Calculations with WC in FLEUR were used to find the strain along [0001] under uniaxial stress at which BaPbSO (R3m) attains a minimum direct gap of 1.87 eV, within 0.01 eV. Prior to these calculations, the structures were relaxed with PBE. Runs are restricted to the settings -2, -1, 0, +1 and +2 %.

The calculation at -1 %, the first of the series, gave 1.82 eV.

As the value was too low and the direction of change was not yet known, a second run was made at 0 %. It gave 1.85 eV.

A linear estimate from the last two runs places the target near +0.7 %. The run was made at +1 %, the closest setting available, and gave 1.87 eV.

The value agrees with the target of 1.87 eV within the tolerance, and the search was therefore stopped after three runs.